Which of 12 crystals that contain tantalum has a formation energy of -1.45 eV/atom, within 0.06 eV/atom? The formation energy is calculated for one candidate at a time. The calculations use PBEsol in VASP.

For each candidate, the volume per atom has already been calculated. The values are collected below.

| candidate | volume per atom (Å³) |
|---|---|
| Hf2TaSiC2 (P3m1) | 13.62 |
| Hf5Ta (P-62m) | 20.88 |
| Ta2W3MoB2P2 (Pm) | 13.07 |
| Zr2HfTaMo2 (Imm2) | 18.99 |
| TaVN (Cm) | 11.75 |
| TaPt6SiGe (P-6) | 15.45 |
| Ta3Nb3PN5 (C2) | 11.50 |
| TaNbO4 (Cmmm) | 11.68 |
| TaPt2WTe8 (P2/m) | 25.74 |
| HfTaNbN3 (Imm2) | 10.81 |
| Ta3V7Si6 (P-62m) | 13.68 |
| TiTa (R-3m) | 17.41 |

Earlier results for crystals that contain tantalum show a trend. Those with a larger volume per atom mostly have a higher formation energy. This guides the choice.

Start with Hf5Ta. The calculation gives 0.09 eV/atom.

This lies above the target. A smaller volume per atom should help. TaVN is taken next, with a volume per atom of 11.75 Å³. The result is -1.05 eV/atom.

The result is above the target. A crystal with a smaller volume per atom is needed. Ta3Nb3PN5 has a volume per atom of 11.50 Å³, and it gives -1.12 eV/atom.

Too high. The next candidate needs a smaller volume per atom. That is HfTaNbN3, at 10.81 Å³. Its result is -1.45 eV/atom.

The search ends here. This crystal is the one sought.